# Finding the biaxial strain in the (001) plane that gives Ge2N2O (Cmc2_1) the in-plane stress I want

Which biaxial strain in the (001) plane brings the in-plane stress of Ge2N2O (Cmc2_1) to -2.6 GPa, within 0.3 GPa, can be answered with PBEsol calculations in VASP 6.6.1, and that is what was done here. We can run the calculation at -1.6, -0.8, +0.8 and +1.6 % and at no other setting.

A first calculation at -0.8 % comes out at -1.6 GPa. At this point the result is too high. We know that more stretching needs more tensile stress, so the search moves to -1.6 %, and that run gives -3.1 GPa. The search ends without a match. Between -1.6 % and -0.8 %, two adjacent settings, the result passes through -2.6 GPa, but neither falls within the tolerance. The nearer of the two is -1.6 %, giving -3.1 GPa, and a linear estimate places the target near -1.33 %.